### Choice of biaxial strain in the (11-20) plane to reach a specified volume per atom for ScAuGe (P6_3mc)

For ScAuGe (P6_3mc), the biaxial strain in the (11-20) plane is sought at which the volume per atom equals 18.68 Å³ within 0.03 Å³. The search uses r2SCAN as implemented in VASP. Runs may be carried out at 0, +1, +2 and +3 %, and at no other settings.

A first calculation at +3 % returns 19.27 Å³.

It is known that stretching a crystal usually gives it more volume. With the present value too high, the search therefore moves to +1 %, which returns 18.88 Å³.

On a linear estimate from the two most recent runs, the target lies near 0.0 %. A run at 0 %, the nearest available setting, gives 18.67 Å³.

With this the target of 18.68 Å³ is met to within tolerance, and no further runs are needed.